**Searching crystals of space group R-3m for a chosen Fermi velocity**

The task is to find, among 13 crystals of space group R-3m, a crystal whose Fermi velocity is 2.2 ×10⁵ m/s, to within 0.3 ×10⁵ m/s. Each candidate is calculated in turn with PBE in Quantum ESPRESSO. Earlier calculations already give the mean nearest-neighbour distance of each candidate, as listed in the table below.

```
candidate  mean nearest-neighbour distance (Å)
AlCd                                     2.989
InTl                                     3.454
Cu2SeO                                   2.277
CrNi3                                    2.490
Ga2SbP                                   2.662
In2SbP                                   2.854
FeNi3                                    2.502
MgSiAs2                                  2.626
AuPt                                     2.849
MnCu                                     2.570
Al2SbP                                   2.636
TaCu                                     2.797
Ba2N                                     2.771
```

In earlier results for crystals of space group R-3m, the mean nearest-neighbour distance and the Fermi velocity have mostly risen together, so that a larger mean nearest-neighbour distance usually means a higher Fermi velocity. We follow this pattern when choosing the next candidate.

The first candidate is AuPt, with a Fermi velocity of 6.2 ×10⁵ m/s.

This is too high, so a crystal with a smaller mean nearest-neighbour distance comes next: FeNi3, with 2.502 Å. It gives 2.7 ×10⁵ m/s.

Joining the last two results with a straight line points to a mean nearest-neighbour distance near 2.452 Å. The closest remaining candidate is CrNi3, at 2.490 Å, which yields 2.4 ×10⁵ m/s.

With this result the search ends: this crystal is the one that was looked for.